## Pressure as a control on the density of SrCaTi2O6 (P4/mmm)

My aim in this section is to find the pressure at which SrCaTi2O6 (P4/mmm) attains a density of 4.54 g/cm³, to within 0.01 g/cm³. The calculations were done with PET-OMat-S, using UPET. Calculations are available only at the following settings: 0, 2.5, 5 and 7.5 GPa.

At 0 GPa, the starting point, the result is 4.42 g/cm³. It is known that pressure raises the density. With the current value too low, this points me towards 5 GPa, where the result is 4.54 g/cm³. This lies within the tolerance of the target, so I end the search here, after two runs.